Calculations with PBEsol, run in the unnamed code, can tell us at which share of O replaced by Se the mean nearest-neighbour distance of HfTa3O8 (Pmmm) comes to 2.486 Å, within a tolerance of 0.030 Å. It helps to keep in mind that the calculations cover just 0, 37.5, 62.5, 87.5 and 100 %, and nothing beyond these settings.

The search opens at 62.5 %, with a result of 2.205 Å.
Since the result lies below the target and one run says nothing about the trend, a second run follows at 100 %. The result is 2.540 Å.
One of the runs at 62.5 % and 100 % is above the target and the other below it. A run at 87.5 %, in between, gives 2.400 Å.
No available setting hits the target. The neighbouring settings 87.5 % and 100 % bracket 2.486 Å, yet both results miss it by more than the tolerance allows. The nearest is 100 %, which gives 2.540 Å, and a linear estimate between them places the target at roughly 95 %.